### Search among crystals of three elements for a specified band gap

Which of 10 crystals of three elements has a band gap of 2.401 eV, within 0.090 eV, was determined by calculating the band gap of the candidates one by one with PBEsol in PySCF 2.15.1. For each candidate, the mean atomic mass is already known and is given in the table below.

| candidate | structure | mean atomic mass (u) |
|---|---|---|
| Si2GeSn | P31m | 62 |
| Cd2P3I | C2/c | 74 |
| ZrSiC2 | P6_3mc | 36 |
| Si5SnC6 | P31m | 28 |
| KLi2Sb | Heusler | 44 |
| PbZrO3 | P4mm | 69 |
| PbZrO3 | cubic perovskite | 69 |
| K2PtI4 | P4/mmm | 112 |
| Eu2TeSe | P4/mmm | 128 |
| NiIrSi | half-Heusler | 93 |

The choice of the next candidate was based on earlier results for crystals of three elements, according to which a higher mean atomic mass is mostly accompanied by a smaller band gap.

The first candidate was Si2GeSn, for which a band gap of 0.193 eV was obtained. As the value was too low, Si5SnC6 was taken next because of its lower mean atomic mass of 28 u. A value of 2.349 eV was obtained. Since this result lies within the tolerance, the search was concluded with this crystal.